At what pressure does the lattice parameter c of Cd5Te3Se2 (I-4m2) come to 31.2124 Å, within 0.0500 Å? Calculations with PET-OMat-S in UPET provide the answer. Only a fixed set of settings could be run, namely 0, 1, 2, 3 and 4 GPa.

I began at 0 GPa, which gave 32.2310 Å.

The last result was too high, and because pressure usually shortens the lattice parameters, the following run used 1 GPa. It returned 31.9507 Å.

From a straight line through the previous two runs, I estimated about 3.6 GPa. The nearest setting available was 4 GPa, where the value came out as 31.2427 Å.

This falls within the tolerance, and the search was complete.